Among 9 crystals of space group P-31m I want to find one with a longitudinal speed of sound of 4.325 km/s, within 0.100 km/s. The longitudinal speed of sound is computed with PET-MAD-S 1.6 in UPET 0.3.1 for one candidate after another.

The table below lists the volume per atom of every candidate, taken from earlier calculations.

```
candidate,volume per atom (Å³)
Zr10ZnCdPb6,22.459
Zr10AlGaSi6,18.521
Zr10AlGaPb6,22.298
Nb5MoN6,10.726
NbMoN2,10.422
Zr10AlGaSb6,21.303
Nb2PbO6,14.551
Ta2C,13.706
Ta2N,13.345
```

I rely on a pattern seen earlier for crystals of space group P-31m: those with a larger volume per atom mostly show a lower longitudinal speed of sound. I start with Zr10AlGaSi6, whose longitudinal speed of sound comes out at 6.133 km/s. The result is too high. The next candidate should have a larger volume per atom, so I take Zr10ZnCdPb6, with 22.459 Å³, and obtain 4.152 km/s. Drawing a straight line through the two latest points, I expect the target at a volume per atom of about 22.115 Å³. I take Zr10AlGaPb6, at 22.298 Å³, the nearest one left, and obtain 4.261 km/s. This is close enough to the target of 4.325 km/s, so I stop here with this crystal after three runs.